Tuning the lattice parameter c of SiPbP2 (R3m) through the pressure

For SiPbP2 (R3m), the pressure is varied until the lattice parameter c reaches 25.556 Å within 0.070 Å. Each run is an rVV10 calculation in Quantum ESPRESSO 7.5. Results are available for 0, 2, 4 and 8 GPa, and nowhere in between.

The first run, at 4 GPa, gives 24.435 Å. So far the result is too low, and pressure usually shortens the lattice parameters. This points to 2 GPa as the next setting. It gives 24.823 Å. By a linear estimate from the last two runs, the target lies at about -1.8 GPa. Running at 0 GPa, the nearest available setting, gives 25.565 Å. That result is close enough to 25.556 Å, and the search stops after three runs.